Among 13 crystals of space group P-3m1, I searched for one with a volume per atom of 19.83 Å³, within 0.30 Å³. The calculations used PBEsol in VASP, one candidate per run.

The candidates and their known mean atomic mass:

| candidate | mean atomic mass (u) |
|---|---|
| TiNb3Al2Rh6 | 83.17 |
| CoNiS2 | 45.44 |
| LaSc2TiO6 | 37.27 |
| CoCu2Pd3Sn6 | 101.46 |
| TiSi2O6 | 22.23 |
| LaYAl2O6 | 37.78 |
| K3Cr2CuO8 | 29.49 |
| SrV2As2 | 67.87 |
| MnZnS2 | 46.11 |
| InAu2BiO4 | 97.72 |
| Si5Ge | 35.51 |
| CuPtSb2 | 125.54 |
| CrNiP2 | 43.16 |

The choice was guided by earlier results for crystals of space group P-3m1. In those, a higher mean atomic mass mostly came with a larger volume per atom. InAu2BiO4 came first. Its volume per atom is 16.30 Å³. The value is too low. Next came CuPtSb2, with a higher mean atomic mass of 125.54 u. That gives 19.84 Å³. That settles it, after two runs in total.